Our aim is to tune the biaxial strain in the (100) plane until the strain normal to the plane of LaCeCd3Pb3 (P-4m2) equals -1.06 % within 0.20 %, with every step computed using r2SCAN in VASP. A run is possible at each of -2.4, -1.2, +1.2 and +2.4 %, and these are the only settings we can use.

A first calculation at +2.4 % returns -2.39 %.

The result up to this point is too low. It is known that a crystal that is stretched in a plane usually gets thinner across it, so the setting has to be shifted accordingly, and with -1.2 % the calculation gives 1.22 %.

A linear estimate from the last two runs places the target at roughly +1.1 %, so the next run is at the nearest available setting, +1.2 %. It gives -1.19 %.

This lies within the tolerance of the target, so the search ends here.

For reference, every run discussed so far is collected in the following table, in the order in which it was carried out.

```
strain (%)  normal strain (%)
2.4                     -2.39
-1.2                     1.22
1.2                     -1.19
```